Runs with PBEsol in the unnamed code were used to locate the isotropic strain at which the pressure of SrTiO3 (cubic perovskite) equals -12.6 GPa to within 0.5 GPa. Only +0.6, +1.2, +2.4 and +3 % are available as settings for the runs.

Starting at +0.6 %, the result is -3.2 GPa. So far the value is too high. The next setting follows from the fact that compressing the lattice raises the pressure, which points to +1.2 %. Its result is -6.2 GPa. A linear estimate from the last two points puts the target near +2.48 %. The closest setting that can be run is +2.4 %, and it gives -11.3 GPa. The last step went the right way but not far enough, so the next run is at +3 %, further along. It gives -13.6 GPa. The target of -12.6 GPa lies between the results for the neighbouring settings +2.4 % and +3 %, but neither is within the tolerance. The closer one is +3 %, at -13.6 GPa. A straight line between the two results reaches the target at about +2.74 %.